**Controlling the density of MgMn2Se3 (Cmcm) by biaxial strain in the (001) plane**

For MgMn2Se3 (Cmcm), we seek the biaxial strain in the (001) plane at which the density comes to 4.948 g/cm³ within 0.020 g/cm³, using PET-OMat-S calculations in UPET 0.3.1. Calculations are available only at -1.5, 0, +1.5 and +3 %, so the answer must be chosen from these settings.

A first calculation at 0 % yields 5.000 g/cm³. It is known that stretching a crystal usually lowers its density. The present value is too high, so the search moves to +1.5 % and obtains 4.892 g/cm³. The search ends without a match. Neighbouring settings 0 % and +1.5 % give results on either side of 4.948 g/cm³, neither within the tolerance. Of the two, 0 % comes closest with 5.000 g/cm³. Interpolating linearly between them gives about +0.7 % for the target.